### Biaxial strain in the (110) plane and the Fermi velocity of Al2Pt (antifluorite)

At which biaxial strain in the (110) plane does the Fermi velocity of Al2Pt (antifluorite) come to 9.909 ×10⁵ m/s, within 0.010 ×10⁵ m/s? The question is addressed by calculations with PBEsol, carried out in GPAW. Calculations are available only at 0, +0.8, +1.6 and +2.4 %, so the question can be answered only for these settings.

A first calculation is made at 0 % and gives 9.965 ×10⁵ m/s. Because the opening run at the extreme end of the range already produced a value above the target, the search could move in one direction only. At +1.6 % the result was 9.830 ×10⁵ m/s. Drawing a straight line through the two most recent results puts the target near +0.66 %. The closest setting that can be used, +0.8 %, yields 9.902 ×10⁵ m/s. Since the target of 9.909 ×10⁵ m/s is met within the tolerance, the search stops here.